This search finds the thickness of a hydrogen-capped film with (10-10) faces for which the ionisation energy of SiGe (wurtzite) equals 4.64 eV within 0.02 eV. Calculations: HSE06@PBE, GPAW. Before the calculations, the structures were relaxed with PBEsol. We can only run the calculations at 6.8, 10.2, 13.6 and 16.9 Å.

The first run, at 6.8 Å, gives 4.94 eV. The first run used an end setting and gave a value that was too high. Only settings on one side remain. The next is 10.2 Å, which gives 4.78 eV. The last step went the right way but not far enough. The next run, at 13.6 Å, gives 4.69 eV. The change was in the right direction but too small. A run further on, at 16.9 Å, gives 4.64 eV. That is close enough to 4.64 eV. The search stops after four runs.